# Matching a target elastic constant C11 across crystals of space group R-3

We search 11 crystals of space group R-3 for one with an elastic constant C11 of 195 GPa, within 7 GPa, and calculate each candidate in turn with MACE-MPA-0 in MACE 0.3.16. Previous calculations supply the mean nearest-neighbour distance for all candidates. We list them here.

```
candidate,mean nearest-neighbour distance (Å)
HfZnO3,2.05
Mg3FeS8,2.25
BaY2FeO6,2.13
Mn5CuSe6,2.67
MgTiO3,1.91
La2AlGaO6,2.04
La2GaInO6,2.10
La2FeBiO6,2.15
LiBiO3,2.13
AlGa8Ni6,2.44
MgTiBi2O6,2.09
```

Earlier results for crystals of space group R-3 show that those with a larger mean nearest-neighbour distance mostly have a lower elastic constant C11. We use this to guide the choice. We begin with La2GaInO6 and obtain an elastic constant C11 of 230 GPa. This is too high, so we move to a crystal with a larger mean nearest-neighbour distance: Mg3FeS8, with 2.25 Å. It gives 126 GPa. Fitting a straight line to the last two results gives about 2.15 Å for the mean nearest-neighbour distance. The closest candidate left is La2FeBiO6 (2.15 Å), which yields 191 GPa. So this crystal is the one we look for, found after three runs.